The question was at which strain along [11-20] under uniaxial stress the density of Ga4In2SbAs5 (P3m1) reached 5.148 g/cm³, within 0.005 g/cm³. It was answered with PET-OMat-S calculations in UPET. Runs were available for -2, -1, 0, +1 and +2 %, and only for these.

Starting at 0 %, the calculation returned 5.196 g/cm³. It is known that stretching a crystal usually lowers its density. With the value too high, +1 % was chosen next and gave 5.172 g/cm³. The straight line through the last two points crossed the target at about +2.0 %. At +2 %, the nearest setting, the result was 5.147 g/cm³. Since this met the target within the tolerance, the search was complete after three runs.

Every run mentioned above appears in the table that follows, ordered as it was carried out.

```
strain (%),density (g/cm³)
0,5.196
1,5.172
2,5.147
```